Which of the crystals of space group F-43m meets a target formation energy

The task is to find which of 13 crystals of space group F-43m has a formation energy of -0.52 eV/atom, to within 0.10 eV/atom. Calculations with MACE-MPA-0 in MACE give the formation energy of one candidate at a time. The following table reports the mean nearest-neighbour distance of each candidate as known from earlier calculations.

```
candidate   mean nearest-neighbour distance (Å)
MgGa4CdO8                                  2.03
Cr4AlCuTe8                                 2.67
Li2InPd                                    2.78
Zn8SeS6O                                   2.25
BaHfTiSnO6                                 2.18
Cs8BrN2Cl                                  2.83
AlCoCuRu                                   2.54
SrHfTiSnO6                                 2.16
BaNaNbBiO6                                 2.24
TaAlAgIr                                   2.76
TiGaFeCo                                   2.52
Cr4AlAuS8                                  2.35
CaHfTiSnO6                                 2.15
```

For crystals of space group F-43m, earlier results link a larger mean nearest-neighbour distance to a higher formation energy in most cases, and the search relies on this link. We begin with Cr4AlAuS8 and obtain -0.70 eV/atom. The result falls short of the target. We turn to a crystal with a larger mean nearest-neighbour distance, TiGaFeCo with 2.52 Å, and obtain -0.45 eV/atom. This crystal is the one the search looks for, so the search ends.